# Search among crystals that contain aluminium for a target estimated Vickers hardness

We searched 10 crystals that contain aluminium for one with an estimated Vickers hardness of 20 GPa (within 1 GPa). Candidates were calculated one after another with PET-MAD-S 1.6 in UPET 0.3.1. The formation energy of each candidate was already known from earlier calculations and is listed below.

| candidate | structure | formation energy (eV/atom) |
|---|---|---|
| AlInAs2 | R3m | -0.473 |
| Al3In3Sb5P | P3m1 | -0.230 |
| Al4AsP3 | R3m | -0.701 |
| InAlSb2 | P-4m2 | -0.239 |
| AlGa2In4As7 | C2 | -0.418 |
| Al2AsP | P3m1 | -0.660 |
| Al4SbAsP2 | Pmm2 | -0.536 |
| AlGaIn4P6 | Cm | -0.440 |
| AlN | wurtzite | -1.649 |
| AlIn4Sb3As2 | Cm | -0.296 |

We used a trend from earlier results for crystals that contain aluminium: those with a higher formation energy mostly have a lower estimated Vickers hardness.

We started with Al4AsP3, which gave 7 GPa.

The result fell short of the target, so we went to AlN, whose formation energy of -1.649 eV/atom is lower. It gave 19 GPa.

That matched the target of 20 GPa, and no further crystals were checked.